Matching a required effective electron mass within crystals that contain selenium

Which of 13 crystals that contain selenium has an effective electron mass of 0.516 mₑ, within 0.020 mₑ? Effective electron mass is calculated for one candidate at a time with PBE+D3(BJ) in VASP. Earlier calculations give the following minimum direct gap for each candidate.

```
candidate            minimum direct gap (eV)
GeSn3SeS7 (P3m1)                         0.7
Ga6In2Se5S3 (P3m1)                       0.8
Ga7InSe4S4 (Cm)                          1.1
Na4SrSe2F2 (P4/mmm)                      1.5
ZrSn2SeS5 (P3m1)                         1.1
Hf3SnSe5S3 (P3m1)                        0.9
Al4Se3S (P-6m2)                          2.1
Ga3TeSe2 (Cm)                            0.6
Ga2In4Se5S (Cm)                          0.5
Ga6TeSe3S2 (P321)                        1.0
WMoSe4 (P-3m1)                           1.3
MgCd3Se2S2 (Amm2)                        1.2
HfSeS (P2/m)                             0.6
```

Trend used for selection, valid for crystals that contain selenium: a larger minimum direct gap usually goes with a larger effective electron mass, according to earlier results.

For ZrSn2SeS5, the first candidate, the calculation gives 0.615 mₑ. This is too high, so a crystal with a smaller minimum direct gap is next: Hf3SnSe5S3, with 0.9 eV. It gives 0.503 mₑ. This is the crystal being searched for, and the search ends.